The aim was a band gap of 0.26 eV for Ga4Sb3P (P-43m), within 0.03 eV, by adjusting the share of Ga replaced by Al. All runs were r2SCAN calculations in VASP. Bear in mind that the only settings available for runs are 0, 25, 50, 75 and 100 %.

I started at 25 %, which gave 0.34 eV. Too high, then, though from one point there's no telling which way to go. I therefore did a second run at 0 %, which came out at 0.20 eV. None of the available settings gets within the tolerance. The target of 0.26 eV sits between the results for 0 % and 25 %, adjacent settings, and the better of them is 0 % with 0.20 eV. A linear interpolation suggests the target would be reached at about 11 %.